# Which of the crystals that contain nitrogen has the wanted Young's modulus

Problem: find a crystal among 11 crystals that contain nitrogen with a Young's modulus of 338 GPa, within 10 GPa. Method: calculate the Young's modulus with PET-OMat-S in UPET 0.3.1, candidate by candidate. The volume per atom of the candidates, from earlier calculations, is as follows.

| candidate | volume per atom (Å³) |
|---|---|
| TaNbVN3 (P3) | 10.976 |
| ZrHfN2 (P4/mmm) | 11.888 |
| ZnInSiN3 (Cc) | 12.187 |
| Zr4HfN5 (I4/m) | 12.041 |
| Si5PbN8 (I-4) | 10.928 |
| AlGaSbN (Pm) | 18.656 |
| Zr2Hf2CN3 (C2/m) | 12.131 |
| Mg3CdI2N2 (Cmm2) | 22.957 |
| Ta3SbN4O4 (Cm) | 13.813 |
| Sc2ZrHf5N2 (Amm2) | 18.639 |
| TiW5N6 (C2/m) | 10.757 |

Earlier results for crystals that contain nitrogen show that those with a larger volume per atom mostly have a lower Young's modulus. This guides the choice.

First, TaNbVN3 is calculated. The result is 393 GPa.

To bring the value down, we pick a crystal whose volume per atom is larger: ZnInSiN3, at 12.187 Å³. The result is 216 GPa.

The value falls short of the target, which points to a crystal with a smaller volume per atom. ZrHfN2 has 11.888 Å³, and its calculation gives 335 GPa.

Its value matches the target of 338 GPa within the tolerance, and the search stops after three runs.